A crystal with the wanted density among crystals of two elements

Goal: find a crystal among 10 crystals of two elements with a density of 13.3 g/cm³ ± 0.4 g/cm³. Each candidate gets its own PBE run in the unnamed code.

The mean atomic mass is already known for each candidate:

| candidate | structure | mean atomic mass (u) |
|---|---|---|
| NiCu | R-3m | 61 |
| Be7Te | P-6 | 24 |
| MgW7 | P4/mmm | 164 |
| AuAs3 | Cu3Au type | 105 |
| In5O | R-3m | 98 |
| AlCu3 | Cu3Au type | 54 |
| Al2P3 | P6/mmm | 29 |
| Hf6F | P-31m | 156 |
| BiP | P4/mmm | 120 |
| Co2Mo | P6/mmm | 71 |

Among crystals of two elements, a higher mean atomic mass has mostly gone with a higher density in earlier results, so the search uses that as a guide.

1. The first run is for AuAs3: 9.1 g/cm³.
2. Too low. Going to a higher mean atomic mass, I picked Hf6F (156 u), which gives 12.8 g/cm³.
3. A straight line through the last two results puts the target at a mean atomic mass of about 163 u. Among the remaining candidates, MgW7 comes nearest, at 164 u. It gives 16.6 g/cm³.

Nothing found after three runs. The goal was 13.3 g/cm³, and the results point to a mean atomic mass somewhere between 156 u and 164 u. No candidate left to try sits in that range. The nearest value came from Hf6F, with 12.8 g/cm³.